The question is which of 11 crystals that contain nitrogen has a density of states near the Fermi level of 0.214 states/eV per atom, within 0.010 states/eV per atom. The density of states near the Fermi level is calculated with r2SCAN+rVV10 in VASP 6.6.1, one candidate at a time.

For each candidate, the volume per atom had already been calculated. These values are as follows.

```
candidate  structure  volume per atom (Å³)
TiNb3N4         R-3m                 10.38
Nb2AlN      P6_3/mmc                 14.05
BSbN2            R3m                 10.52
GaBAsN          P3m1                 14.07
TaNbN2         P-3m1                 10.78
TaN        rock salt                 10.64
Ga3InAsN3       P3m1                 14.87
CrMoN2          Pmm2                  9.06
TiTa2NbN4       P2/m                 10.39
HfSiN2        P4/mmm                 11.00
GaB3As2N2       P3m1                 13.40
```

Earlier results for crystals that contain nitrogen show that those with a larger volume per atom mostly have a lower density of states near the Fermi level, and this trend guided the choice.

The first candidate is HfSiN2, whose density of states near the Fermi level comes out as 0.378 states/eV per atom. Too high a value calls for a larger volume per atom, so Nb2AlN, with 14.05 Å³, follows and gives 0.266 states/eV per atom. As the value is above the target, Ga3InAsN3 is chosen next for its larger volume per atom of 14.87 Å³, and it gives 0.071 states/eV per atom. From the last two results, a linear estimate points to a volume per atom of about 14.27 Å³. Among the crystals not yet calculated, GaBAsN lies nearest, at 14.07 Å³, and gives 0.206 states/eV per atom. Its result meets the target of 0.214 states/eV per atom within the tolerance, which identifies it as the crystal sought.